Aim: find the pressure at which AlGaIn2S6 (P-6m2) has a lattice parameter c of 15.3084 Å, within 0.0100 Å. The runs use PBE in VASP 6.6.1. The set-up allows 0, 1, 2 and 3 GPa only, so any answer has to come from one of these.

Starting at 0 GPa, the result is 15.5018 Å. 1 GPa was chosen next because pressure usually shortens the lattice parameters and the last value was too high. It comes out at 15.4341 Å. Drawing a straight line through the last two points puts the target near 2.9 GPa. We run the nearest available setting, 3 GPa, and get 15.3109 Å. Inside the tolerance, so no further runs are needed. Three runs in all.